A target ionisation energy among films that contain arsenic

One at a time, 10 films that contain arsenic are calculated with HSE06@PBE in GPAW 26.7.0 until one gives an ionisation energy of 5.787 eV within 0.030 eV. Prior to these calculations, the geometries were relaxed using r2SCAN.

As a starting point, the table below gives the band gap of each candidate from earlier calculations.

```
candidate         crystal structure    film  band gap (eV)
MgSnAs2(110)                  I-42d   8.6 Å            1.5
Al2GaAs3(010)                  Imm2  12.1 Å            1.7
AlGa2AsP2(11-20)               P3m1   3.9 Å            2.7
Ga3InAs2P2(010)                  Cm   4.0 Å            2.4
Si3As3N(0001)                P6_3/m   9.6 Å            1.7
Al2B3As5(100)                    C2   4.1 Å            0.7
AlInAs2(100)                 Pmn2_1   8.3 Å            1.9
LiMgAs(110)            half-Heusler   8.8 Å            2.2
AlIn2As3(100)                 I-4m2   4.2 Å            2.2
AlGaBAs3(11-20)                P3m1   7.7 Å            1.4
```

The choice of candidates relies on a trend from earlier results for films that contain arsenic: a larger band gap mostly goes with a higher ionisation energy.

Starting with Si3As3N(0001) yields 5.583 eV. A larger band gap is needed, and AlInAs2(100) (1.9 eV) is calculated next, returning 5.548 eV. This departure for AlInAs2(100) shows that band gap does not fully determine the outcome. We continue with the remaining candidates. Since the value is too low, AlIn2As3(100) is tried next, having a larger band gap of 2.2 eV. It yields 5.555 eV. Next is AlGa2AsP2(11-20), whose band gap of 2.7 eV is larger. Its result is 6.077 eV. Linear estimation from the latest pair suggests a band gap near 2.4 eV, so Ga3InAs2P2(010) (2.4 eV) is next, yielding 5.776 eV. This identifies the crystal sought, which concludes the search.